The question addressed here is what biaxial strain in the (100) plane gives Ti6CN5 (C2/m) a density of 5.172 g/cm³, to within 0.008 g/cm³. Each step is a calculation with PBE, carried out in Quantum ESPRESSO 7.5. The available settings are limited to 0, +0.75, +1.5 and +2.25 %.

The first run, at 0 %, gives 5.281 g/cm³. The value so far is too high. Since stretching a crystal usually lowers its density, the next run used +1.5 %, which gave 5.173 g/cm³. That lies close enough to 5.172 g/cm³, and the search stops after two runs.